# Search over biaxial strain in the (0001) plane for a chosen volume per atom of TiSe2 (CdI2 type)

The question was at which biaxial strain in the (0001) plane the volume per atom of TiSe2 (CdI2 type) would be 19.7 Å³, with a tolerance of 0.1 Å³. It was answered by runs with LDA in CP2K. Calculations could be carried out only at -3.6, -2.4, -1.2 and 0 %.

The search began at -2.4 %, where the calculation gave 19.5 Å³. It was known that stretching a crystal usually gives it more volume. As the value was too low, 0 % was chosen next, and it gave 20.1 Å³. A straight line through the last two runs reached the target at about -1.6 %. The nearest available setting, -1.2 %, gave 19.8 Å³. This met the tolerance, and the search stopped after three runs.